This section determines, by calculation with PBEsol in the unnamed plane-wave code, the share of Ge replaced by As that gives Si3Ge2C (Cm) a distance to the site's neighbours of 2.3905 Å to within 0.0010 Å. At settings other than 0, 8.33, 12.5 and 25 %, no runs could be done.

Starting at 25 %, one obtains 2.4007 Å.
Since the search began at an end of the range and the result there is too high, only one side of the range is left to examine. The calculation at 12.5 % gives 2.3938 Å.
A linear estimate from the last two results places the target near 6.5 %. The run is made at 8.33 %, the closest available setting, and yields 2.3901 Å.
This lies within the tolerance, and the search ends after three runs.

For reference, the complete sequence of runs is given below.

```
share replaced (%)  mean distance to neighbours (Å)
25                                           2.4007
12.5                                         2.3938
8.33                                         2.3901
```